We require a crystal, from 10 crystals of space group P-6, whose Debye temperature is 315 K (tolerance 7 K). Each candidate is calculated in turn with SevenNet at the SevenNet-0 level.

The following table gives the known mean atomic mass for every candidate.

```
candidate	mean atomic mass (u)
NaMgPt4	137.94
Ta3Co3SiGe2	99.22
Ti3Co3SiGe2	54.86
Hf3Co3SiGe2	98.40
LaSmCl6	62.75
TaNbVN3	61.14
Ti3Co3Si2Ge	49.91
Ti6GaBSb	54.39
MgAuPt4	166.93
Zr3Co3SiGe2	69.31
```

Past results for crystals of space group P-6 suggest that a higher mean atomic mass mostly means a lower Debye temperature, and this is used to guide the search.

The first calculation, for Zr3Co3SiGe2, yields 348 K. Since the value is too high, the search moves to a higher mean atomic mass and takes Ta3Co3SiGe2 (99.22 u), which yields 263 K. Next comes Hf3Co3SiGe2, chosen for its lower mean atomic mass of 98.40 u because the last result was too low, and it yields 284 K. Outcome: no match found. The guiding rule, taken together with the results so far, places the mean atomic mass of the required crystal between 69.31 u and 98.40 u. No untried candidate lies in that interval. Closest result recorded: Hf3Co3SiGe2, with 284 K.